Let's find the biaxial strain in the (0001) plane at which the density of Li2MgMn3O8 (R-3m) hits 4.03 g/cm³, within 0.01 g/cm³. We use VASP 6.6.1 with PBE for each run. The settings we can run are -2.4, -1.6, -0.8 and 0 %, and those are the only ones available to us.

First we try -1.6 %. The result is 3.99 g/cm³. The result is too low. It helps to recall that stretching a crystal usually lowers its density. Following that, we try -2.4 %, which gives 4.03 g/cm³. This result is close enough to the target of 4.03 g/cm³, which ends the search.